Which of 12 crystals that contain sulfur has an effective hole mass of 0.21 mₑ, within 0.02 mₑ? The effective hole mass is calculated with PBE in Quantum ESPRESSO 7.5, one candidate at a time.

The table below lists the minimum direct gap of every candidate, taken from earlier calculations.

| candidate | minimum direct gap (eV) |
|---|---|
| ZnCd5SeS5 (P3m1) | 0.7 |
| Mg5Te4S (R3m) | 1.8 |
| Na2S (P6_3/mmc) | 1.7 |
| Mg5SeS4 (R3m) | 2.7 |
| Zn4CdS5 (I-4m2) | 1.7 |
| Co2SbAsS2 (P2_1) | 0.7 |
| Ba3ZnP2S (P4/mmm) | 0.9 |
| KNaH2S2 (Pm) | 2.9 |
| Ba2ZnS3 (Pnma) | 2.1 |
| Cd4HgS5 (R3m) | 0.5 |
| MgPb2SeS2 (Immm) | 1.4 |
| Be3HgS4 (P3m1) | 1.0 |

In crystals that contain sulfur, as earlier results show, the effective hole mass is mostly larger where the minimum direct gap is larger. This points to which candidate to take.

For the first candidate, Ba3ZnP2S, the calculation gives 0.38 mₑ. The value exceeds the target, which points to a crystal with a smaller minimum direct gap. Cd4HgS5 has 0.5 eV, and its calculation gives 0.21 mₑ. No further crystals need to be checked, since this one is within the tolerance of the target.